This search aims to find the biaxial strain in the (001) plane at which SbSBr (Pnma) attains a band gap of 2.277 eV, to within 0.004 eV, using HSE06@PBE calculations in GPAW. The calculations start from structures that had already been relaxed with PBE+D3(BJ). Runs were possible at 0, +0.75, +1.5 and +2.25 % and at no other settings, which limits the question to these points.

The first run, at 0 %, gives 2.301 eV. With the first run at a limit of the range and its value too high, the search could move in one direction only. It turned next to +1.5 %, and the result was 2.248 eV. A straight line through the last two runs reaches the target at about +0.68 %. The nearest available setting is +0.75 %, which gives 2.276 eV. This meets the target of 2.277 eV within the tolerance, and the search stops.